Which of the crystals of 5 elements has the density of states near the Fermi level we want

Calculations with PBE in GPAW 26.7.0, made one candidate at a time, are used to find which of 13 crystals of 5 elements reaches a density of states near the Fermi level of 0.461 states/eV per atom, within 0.020 states/eV per atom. The crystal structures had already been relaxed with PBEsol before these calculations were made. Each candidate comes with a known mean atomic mass, listed here:

```
candidate      structure  mean atomic mass (u)
CoPdPt2Si2Ge2         Pm                 94.62
BaYFeCuO5           P4mm                 47.29
AlGa2InSbAs3        Pmm2                 78.47
Hf3Ru3BiAsP          P-6                128.17
KLaZrBiO6          F-43m                 57.42
NiPdPt2Si2Ge2         Pm                 94.59
VPdPt2Si2Ge2          Pm                 93.62
TiNbAl3NiRu4        Amm2                 68.47
TiNbAl3RhRu4        Amm2                 72.89
Sr3Ca3ZnAu2Hg       Amm2                104.30
PdPt2RuSi2Ge2         Pm                 99.89
MnAl5Co2AuPt          Pm                 69.98
KLaSnBiO6          F-43m                 60.17
```

For crystals of 5 elements, past results indicate that the mean atomic mass and the density of states near the Fermi level tend to rise together. A higher mean atomic mass therefore points to a higher density of states near the Fermi level, which informs the next choice. First up is TiNbAl3RhRu4: its density of states near the Fermi level comes out at 0.399 states/eV per atom. Since the value is below the target, a crystal with a higher mean atomic mass comes next. AlGa2InSbAs3, whose mean atomic mass is 78.47 u, yields 0.011 states/eV per atom. AlGa2InSbAs3 goes the wrong way, which shows that the mean atomic mass alone does not decide the outcome. The search continues. To bring the value up, the next choice has a higher mean atomic mass: Hf3Ru3BiAsP, at 128.17 u, giving 0.454 states/eV per atom. Hf3Ru3BiAsP meets the target with 0.454 states/eV per atom, after three runs.